For SrCuO2 (Cmcm) I look for the pressure that brings the mean nearest-neighbour distance to 1.980 Å, give or take 0.003 Å, using PET-MAD-S 1.6 in UPET 0.3.1. My calculations are restricted to 0, 5, 10, 15 and 20 GPa, so the answer has to come from those runs.

The first setting I try is 5 GPa. Result: 2.022 Å. The value so far is too high. Since pressure usually brings the atoms closer together, I moved to 15 GPa, which gives 1.994 Å. From a straight line through the last two runs the target should lie at about 20.0 GPa. At 20 GPa, the closest I can use, I get 1.982 Å. Close enough to 1.980 Å. I stop the search after three runs.